The task is to find which of 12 crystals that contain germanium comes to a band gap of 3.485 eV, allowing 0.100 eV. The candidates are calculated with AM05 in ABINIT, one at a time. The crystal structures used here had been relaxed beforehand with a different method, PBE. Each candidate's mean atomic mass is known in advance and appears in the table below.

```
candidate           structure  mean atomic mass (u)
Si4Ge3C                 P-43m                 42.78
ZrGeO3       cubic perovskite                 42.37
HfGeO3       cubic perovskite                 59.82
Si2GeC                  P-4m2                 35.20
Ge3SnO8                  Cmmm                 38.72
Si9Ge                     I-4                 32.54
HfSi3GeSnN8                Pm                 40.44
SiGe2Sn                  P3m1                 73.01
GeO2                 P4_12_12                 34.88
GeO2                   P3_121                 34.88
Si2GeN4                P2_1/m                 26.40
Si3GeSn2N8                 Pm                 36.17
```

Among crystals that contain germanium, the band gap has mostly been found to decrease as the mean atomic mass becomes higher in earlier results, so this helped decide which candidate to try next.

1. SiGe2Sn is calculated first, with a result of 0.000 eV.
2. Since the result is below the target, a crystal with a lower mean atomic mass is chosen next. This is Ge3SnO8, whose mean atomic mass is 38.72 u, and it gives 0.835 eV.
3. The result lies below the target, so Si2GeN4 is tried next, as its mean atomic mass is lower (26.40 u). It gives 3.487 eV.

The result is within the tolerance, which means this crystal is the answer, found after three runs.